The aim is to identify the strain along [100] under uniaxial stress for which ZrTiPb2O6 (P4mm) exhibits a volume per atom of 14.188 Å³ within 0.010 Å³. The calculations employ PBE as implemented in VASP 6.6.1. Calculations could be carried out only at -1, 0, +1 and +2 %.

At 0 %, the first result is 14.271 Å³.

The first value is above the target, and a single point cannot show the trend. A run at +1 % therefore follows, giving 14.192 Å³. This value lies within the tolerance, and the search therefore ends after two runs.